This search looked for a formation energy of -0.84 eV/atom, within 0.10 eV/atom, among 12 crystals of three elements. The formation energy was computed candidate by candidate with PBE in CP2K. The mean nearest-neighbour distance of each candidate was known from earlier calculations and is listed below.

| candidate | structure | mean nearest-neighbour distance (Å) |
|---|---|---|
| Ge2SnO6 | C2 | 1.80 |
| TiSiO4 | P321 | 1.71 |
| Al2GaSb3 | Cc | 2.70 |
| LaSiGe | P6_3/mmc | 2.78 |
| ZnCdO2 | P-4m2 | 2.07 |
| ZnSn3S4 | R-3m | 2.82 |
| Ta2CS | R-3m | 2.30 |
| HfTiO4 | I4_1md | 1.98 |
| NbGeO4 | P2/c | 1.95 |
| PtMoSi | half-Heusler | 2.57 |
| HfTiB2 | Pmc2_1 | 2.13 |
| Li18Si3Ge5 | P3m1 | 2.57 |

The search drew on earlier results for crystals of three elements, in which a larger mean nearest-neighbour distance mostly coincided with a higher formation energy.

The first calculation, for TiSiO4, returned -2.84 eV/atom. Since the value fell short of the target, PtMoSi was chosen for its larger mean nearest-neighbour distance of 2.57 Å. Its result was 0.08 eV/atom. A linear estimate from the last two results placed the target near a mean nearest-neighbour distance of 2.30 Å. The closest candidate left was Ta2CS, at 2.30 Å, which gave -0.75 eV/atom. The match was found here, after three runs.